For W3MoTe8 (P-6m2), we look for the biaxial strain in the (0001) plane that brings the volume per atom to 25.2 Å³, to within 0.1 Å³, using rev-vdW-DF2 calculations in VASP. The available settings are limited to -3, -1.5, 0, +1.5 and +3 %.

The first run, at 0 %, gives 25.4 Å³. The value so far is too high. Since stretching a crystal usually gives it more volume, the next run uses -1.5 %, which gives 24.9 Å³. No setting hits the target. -1.5 % and 0 % are neighbouring settings whose results bracket 25.2 Å³, but neither is within tolerance. The closer one is 0 %, at 25.4 Å³, and a straight line between the two results crosses 25.2 Å³ at about -0.6 %.